At which pressure does the lattice parameter c of LaFeBi2O6 (R3) reach 14.071 Å? We allow a tolerance of 0.080 Å and find the answer with r2SCAN calculations in VASP 6.6.1. Before we look for an answer, keep in mind that calculations can only be run at a fixed set of settings, namely 0, 5, 10, 15 and 20 GPa.

We begin at 15 GPa. This first run gives 13.332 Å. The value so far is too low. We know that pressure usually shortens the lattice parameters, so the next setting should lie on the side this points to. We try 10 GPa, which gives 13.632 Å. If we draw a straight line through the last two results, it meets the target at roughly 2.7 GPa. We take the closest available setting, 5 GPa, and get 14.045 Å. This is within the tolerance, so we stop. In total the search needed three runs.